We determine the share of I replaced by Br at which the longitudinal speed of sound of RbI (rock salt) reaches 2.32 km/s, within 0.02 km/s, using PBEsol calculations in Quantum ESPRESSO. Calculations are available only at 0, 25, 50, 75 and 100 %.

The first run, at 0 %, gives 2.23 km/s.
At the extreme setting the first result was too low, which leaves settings on one side only. The next run, at 25 %, gave 2.31 km/s.
The target of 2.32 km/s is thus met within the tolerance, and the search stops here.